For Ca2Cr2O5 (Pbam), a mean nearest-neighbour distance of 1.9974 Å is wanted, within 0.0009 Å. The biaxial strain in the (001) plane that gives it is found from r2SCAN calculations in the unnamed plane-wave code. No settings other than -2, -1, 0, +1 and +2 % can be used for the runs.

The first run is made at 0 %. It gives 2.0056 Å. The present value is too high. The side to search is set by a known relation: stretching a crystal usually moves its atoms apart. Accordingly −1 % is used. It yields 2.0010 Å. By a linear estimate, about −1.8 % is needed. This is rounded to −2 %. There, 1.9970 Å is obtained. The result is close enough to 1.9974 Å, and the search is complete.

For reference, the runs are tabulated below in the sequence in which they were performed.

```
strain (%)  mean nearest-neighbour distance (Å)
0                                        2.0056
−1                                       2.0010
−2                                       1.9970
```